### Biaxial strain in the (0001) plane as a means of setting the density of LiAlS2 (P3m1)

The aim is to find the biaxial strain in the (0001) plane at which LiAlS2 (P3m1) has a density of 2.11 g/cm³, to within 0.01 g/cm³. Calculations were carried out with PET-OMat-S in UPET. Calculations are available only at -3, -1.5, 0, +1.5 and +3 %.

At 0 %, the initial calculation yields 2.02 g/cm³.
So far the value is too low. It is known that stretching a crystal usually lowers its density. The search therefore continues with −3 %, and the result is 2.12 g/cm³.
As this lies within the tolerance around the target value, 2.11 g/cm³, the search stops here after two runs.